I search for the share of Se replaced by S that brings the mean nearest-neighbour distance of Ga2CuPSe2 (I-4m2) to 2.3187 Å ± 0.0030 Å, calculating with r2SCAN in the unnamed plane-wave code. Available settings: 0, 25, 50, 75 and 100 %. Calculations at other settings are not possible.

Starting at 50 %, I get 2.3281 Å.
Too high so far. I probe 75 % to see which way the value moves, and obtain 2.3197 Å.
It matches the target of 2.3187 Å within the tolerance. Search complete.